The task is to find, among 8 crystals of three elements, one with a transverse speed of sound of 1.68 km/s within 0.10 km/s. The transverse speed of sound is calculated with PET-MAD-S 1.6 in UPET 0.3.1, candidate by candidate. Each candidate's mean atomic mass is known beforehand:

| candidate | structure | mean atomic mass (u) |
|---|---|---|
| VMoC2 | R-3m | 42.7 |
| MgCdSe2 | P-6m2 | 73.7 |
| ZnPbSe2 | R-3m | 107.6 |
| Sc4InN5 | I4/m | 36.5 |
| Mg5TeSe4 | I-4m2 | 56.5 |
| TlAgS2 | I-42d | 94.1 |
| ScCuTe2 | I-42d | 90.9 |
| Hf2TaC3 | I4/mmm | 95.7 |

Earlier results for crystals of three elements show that those with a higher mean atomic mass mostly have a lower transverse speed of sound. This guides the choice.

Starting with Hf2TaC3, we obtain a transverse speed of sound of 3.52 km/s. Too high. We move to a higher mean atomic mass and take ZnPbSe2 (107.6 u), which gives 1.67 km/s. This crystal fits the target within tolerance, so the search stops here.